Calculations with SevenNet-0 in SevenNet are carried out on 8 crystals that contain magnesium, one at a time, to find one with a formation energy of -0.8622 eV/atom, within 0.0600 eV/atom.

For all candidates, the mean nearest-neighbour distance has already been calculated. The values are collected below.

| candidate | mean nearest-neighbour distance (Å) |
|---|---|
| MgSnN2 (R3m) | 2.0704 |
| MgAl2N2F2 (F-43m) | 1.9776 |
| Mg6Zn3CdO10 (Pm) | 2.1364 |
| MgZnSi2O6 (I222) | 1.6995 |
| Mg2HgTe2Se (P3m1) | 2.7575 |
| BaMgCdTeO6 (F-43m) | 2.1415 |
| MgMnSe2 (Fd-3m) | 2.7349 |
| KMg3ZnAsO3 (Amm2) | 2.1438 |

The selection of candidates is guided by earlier results for crystals that contain magnesium, in which a larger mean nearest-neighbour distance mostly goes with a higher formation energy. The search begins with Mg2HgTe2Se. Its formation energy is calculated to be -0.7190 eV/atom. As the result is too high, a candidate with a smaller mean nearest-neighbour distance is taken next. For MgMnSe2 (2.7349 Å), the calculation gives -0.7942 eV/atom. The target has been exceeded, which calls for a smaller mean nearest-neighbour distance. The next candidate is KMg3ZnAsO3, with 2.1438 Å, and the result is -1.5331 eV/atom. The search ends without a match. Based on the results so far and the rule that guided the search, the wanted crystal should have a mean nearest-neighbour distance between 2.1438 Å and 2.7349 Å, but none of the remaining candidates falls in that interval. After three runs, the closest result was that of MgMnSe2, at -0.7942 eV/atom.